The aim is to establish, by r2SCAN calculations in GPAW 26.7.0, the share of P replaced by As at which the formation energy of CdSnP2 (I-42d) equals −0.1915 eV/atom to within 0.0010 eV/atom. The settings that can be calculated are 0, 25, 50, 75 and 100 %. Values in between cannot be run.

Starting at 75 %, the value obtained is −0.1996 eV/atom. This is too low, and a single run does not show which way to go, so a second run was made at 50 %. It gives −0.1920 eV/atom. This is within tolerance of the target, so the search ends after two runs.